One candidate at a time, calculations with revPBE in SIESTA determine the band gap until one of 9 crystals that contain lanthanum gives 1.296 eV within 0.100 eV. Earlier calculations give the mean nearest-neighbour distance of each candidate, as the following table lists.

\begin{tabular}{lrr}
\hline
candidate & structure & mean nearest-neighbour distance (Å) \\
\hline
LaInPb & I4\_1md & 3.13 \\
LaBi & CsCl type & 3.56 \\
LaAgO3 & cubic perovskite & 2.24 \\
LaCuNCl & R3m & 2.09 \\
LaYTi2O6 & Fm-3m & 2.14 \\
LaYAl2O6 & R32 & 2.02 \\
LaGa2 & P6/mmm & 2.81 \\
La2HgSnO6 & R-3 & 2.21 \\
LaTaSi2O8 & I-4m2 & 1.76 \\
\hline
\end{tabular}

Earlier results for crystals that contain lanthanum show that those with a larger mean nearest-neighbour distance mostly have a smaller band gap. This guides the choice of candidates.

LaCuNCl comes first and gives 2.122 eV.

The value is too high, so LaAgO3, with a larger mean nearest-neighbour distance of 2.24 Å, comes next and gives 0.000 eV.

A straight line through the last two results reaches the target at a mean nearest-neighbour distance near 2.15 Å. Nearest among those left is LaYTi2O6 (2.14 Å), with a result of 0.000 eV.

After three runs, the search stops with no crystal found. The results and the guiding rule give the wanted crystal a mean nearest-neighbour distance between 2.09 Å and 2.14 Å, yet none of the untried candidates lies there. LaCuNCl comes closest, with 2.122 eV.